# Finding the strain along [100] under uniaxial stress that gives Mn3FeNiPd3 (Imm2) a chosen uniaxial stress

This section determines the strain along [100] under uniaxial stress that brings the uniaxial stress of Mn3FeNiPd3 (Imm2) to 1.45 GPa within 0.30 GPa. The calculations use PET-OMat-S in UPET. The calculations cover only the settings -3, -1.5, +1.5 and +3 %.

The first run, at −3 %, gives −2.65 GPa. The value so far is too low. Since more stretching needs more tensile stress, the next run moves to +1.5 %, which gives 1.30 GPa. Here the result reaches the target of 1.45 GPa within the tolerance, and the search ends.